To find a crystal with a Debye temperature of 316.04 K (tolerance 4.00 K) among 11 crystals that contain arsenic, we calculated candidates individually with PET-OMat-S in UPET. For every candidate, the mean atomic mass is available beforehand, as listed below.

| candidate | structure | mean atomic mass (u) |
|---|---|---|
| AlGa3SbAsP2 | Pm | 62 |
| Al2InAs3 | P3m1 | 66 |
| Ga5SbAs2P2 | I-4m2 | 68 |
| Al6GaSb2As5 | R3m | 61 |
| Ga7As3P4 | R3m | 60 |
| AlGa3SbAs3 | R3m | 73 |
| GaIn4As3P2 | Imm2 | 82 |
| AlGa2As2N | Imm2 | 55 |
| Al2Ga3BiAs4 | R3m | 77 |
| KSnAs | P6_3mc | 78 |
| Al3Ga3Sb2As4 | Cm | 69 |

Among crystals that contain arsenic, a higher mean atomic mass has mostly gone with a lower Debye temperature in earlier results. The search was guided by this relation. Starting with Al2Ga3BiAs4, we obtain a Debye temperature of 274.91 K. Being too low, the value calls for a lower mean atomic mass. For Al3Ga3Sb2As4, with 69 u, the result is 313.10 K. Since its value matches the target of 316.04 K within the tolerance, this crystal is the one that was looked for.